Using GPAW with r2SCAN, the formation energy is calculated for candidates from 15 crystals that contain molybdenum, one at a time, until one reaches −0.280 eV/atom within 0.040 eV/atom.

The candidates and their volume per atom, as obtained in earlier calculations, are tabulated below.

```
candidate	structure	volume per atom (Å³)
Ti4Mo2CN	P-3m1	13.324
RuMoCN	P6_3mc	10.338
W3Mo	Cu3Au type	16.194
AlMoB	Cmcm	11.575
V2Mo2Si5Ge3	Amm2	13.716
Zn3MoN4	Pmn2_1	12.012
Pt2Mo	Immm	15.177
WMo	R-3m	16.250
TaWMoN3	R3	10.258
WMoSb2P2	Cm	18.207
WMoSi4	Cmmm	13.452
Pd3Rh5Mo	Imm2	14.374
NbWMoSi6	Imm2	13.835
NbMo3	R-3m	16.164
HfMoCN	P-6	11.912
```

In earlier work on crystals that contain molybdenum, those with a larger volume per atom were mostly found to have a higher formation energy. Candidates are picked with this in mind.

AlMoB is taken first, and its formation energy is −0.483 eV/atom. Since the result is below the target, Ti4Mo2CN is chosen next for its larger volume per atom of 13.324 Å³. Its result is −0.672 eV/atom. With Ti4Mo2CN the value drifted away from the target instead of approaching it. This indicates that the volume per atom is not the whole story, and the search continues. With the value below the target, a candidate with a larger volume per atom is needed, and W3Mo (16.194 Å³) gives 0.536 eV/atom. A straight line through the two most recent results gives an estimated volume per atom of 14.255 Å³ for the target. Pd3Rh5Mo, whose volume per atom of 14.374 Å³ is the nearest available, gives −0.072 eV/atom. Linear estimate from the last two results: volume per atom about 13.751 Å³. Closest remaining candidate: V2Mo2Si5Ge3, at 13.716 Å³. Result: −0.278 eV/atom. This crystal is therefore the one being looked for.